We seek the strain along [001] under uniaxial stress for which the calculated minimum direct gap of LiGaO2 (P4/mmm) equals 1.163 eV within 0.020 eV. All runs use LDA in Elk. All calculations used structures previously relaxed with PBE. Runs can be carried out at -3, -2, -1 and 0 %, and at no other setting.

The search starts at 0 %. The result there is 0.746 eV. Since the first run sat at the end of the available range and fell short of the target, the remaining candidates all lie on one side. −2 % is taken next and yields 1.029 eV. From a linear estimate based on the last two runs, the target should be reached at roughly −2.9 %. The nearest available setting is −3 %, so the next run is made there. It gives 1.169 eV. This agrees with the target of 1.163 eV to within the tolerance, which ends the search after three runs.